The question addressed is which biaxial strain in the (001) plane gives Al4Cu15 (P4/mmm) a volume per atom of 12.49 Å³ to within 0.01 Å³. The answer comes from a series of EAM calculations in LAMMPS 22 Jul 2025. The available settings are 0, +1.5, +3 and +4.5 %, and runs at any other setting are not possible.

The search begins at +4.5 %, where the calculation gives 12.65 Å³.
The value obtained so far is too high. Because stretching a crystal usually gives it more volume, the search moves to +1.5 %, which gives 12.48 Å³.
With this, the target of 12.49 Å³ is met within the tolerance, and no further runs are needed.
If the results are interpolated, exactly 12.49 Å³ corresponds to a setting of about +1.68 %.